## Selection of crystals of space group I-4m2 with a given minimum direct gap

Among 11 crystals of space group I-4m2, a crystal with a minimum direct gap within 0.1 eV of 0.5 eV is sought. Each candidate is calculated in turn with PBEsol, using GPAW 26.7.0.

Values of the volume per atom for all candidates were available from earlier calculations and are collected below.

```
candidate  volume per atom (Å³)
Zn2CdSeS2                  22.0
HfSiO4                     11.4
RbAlH4                     16.4
YNbO4                      14.4
Cd2HgS3                    24.9
Be4HgTe5                   24.3
NbSi2BiO8                  11.6
Cd2HgTe3                   34.1
ScTaSi2O8                  10.4
HfSi4C5                    11.4
Al2BAs3                    19.7
```

Earlier results for crystals of space group I-4m2 show that those with a larger volume per atom mostly have a smaller minimum direct gap. This trend guides the choice of candidates.

1. A first calculation for Zn2CdSeS2 gives 1.3 eV.
2. The value is too high, so we turn to Cd2HgS3, whose volume per atom is larger at 24.9 Å³. Its result is 0.5 eV.

This result lies within the tolerance, so this crystal is the one looked for.